A target effective hole mass among crystals that contain gallium

An effective hole mass of 0.283 mₑ, to within 0.020 mₑ, is wanted from among 12 crystals that contain gallium. The effective hole mass is worked out in GPAW with MS2, one crystal at a time. Before these calculations, each structure was relaxed using PBEsol.

Earlier calculations give the minimum direct gap of each candidate, as listed below.

```
candidate           minimum direct gap (eV)
Ga2CoO4 (spinel)                      1.591
Ga3AlN4 (P-43m)                       2.507
AlGa4InN6 (Cm)                        1.667
Al2GaInSbAsP2 (Pm)                    0.693
GaCuS2 (P6_3/mmc)                     0.879
ScAlGaN3 (P3m1)                       2.417
GaAlP2 (P3m1)                         2.178
GaB2P3 (I-4m2)                        0.976
GaAlSb2 (P3m1)                        0.493
Ga2HgSe4 (I-4)                        1.363
GaAlN2 (P3m1)                         3.086
Ga3AlAs4 (Pmm2)                       1.306
```

Among crystals that contain gallium, a larger minimum direct gap has mostly gone with a larger effective hole mass in earlier results. The search uses this as a guide, within crystals that contain gallium.

1. First candidate: Ga3AlAs4. It gives 0.164 mₑ.
2. Too low. The next candidate should have a larger minimum direct gap, so Ga2HgSe4 (1.363 eV) is tried. It gives 0.272 mₑ.

That result meets the target of 0.283 mₑ, and the search stops after two runs.